Target: an ionisation energy of 5.874 eV ± 0.010 eV for Hf2Pt2Se3S5 (single layer), by adjusting the biaxial strain in its plane. Calculations: AM05, Quantum ESPRESSO. The geometries used here were relaxed with PBEsol in a separate step. Runs are restricted to 0, +0.75, +1.5 and +3 %, and no other settings can be requested.

A first run at 0 % yields 5.596 eV. Since the first run already sat at the end of the range and fell short of the target, only settings on one side are left. Next is +1.5 %: 5.752 eV. The last two runs, joined by a straight line, point to about +2.67 %. The closest setting we can use is +3 %, giving 5.872 eV. This is within the tolerance, so the search ends.

For reference, the runs described above are listed here in order of execution.

```
strain (%)  ionisation energy (eV)
0                            5.596
1.5                          5.752
3                            5.872
```